Target: a mean nearest-neighbour distance of 2.4614 Å for Ti3MoSi4 (Pm), within 0.0030 Å. The biaxial strain in the (001) plane is varied, and each run is calculated with r2SCAN in VASP. Results can be obtained for -4.5, -3, -1.5 and 0 %, but not for intermediate or other settings.

Starting at −3 %, the result is 2.4145 Å. Because stretching a crystal usually moves its atoms apart, a value that is too low points to the next setting, −1.5 %. It gives 2.4384 Å. The last two runs, joined by a straight line, point to about −0.1 %. The nearest setting, 0 %, gives 2.4630 Å. With the target of 2.4614 Å met within tolerance, no further run is needed. The search took three runs.

Summary of all runs in order of execution:

| strain (%) | mean nearest-neighbour distance (Å) |
|---|---|
| −3 | 2.4145 |
| −1.5 | 2.4384 |
| 0 | 2.4630 |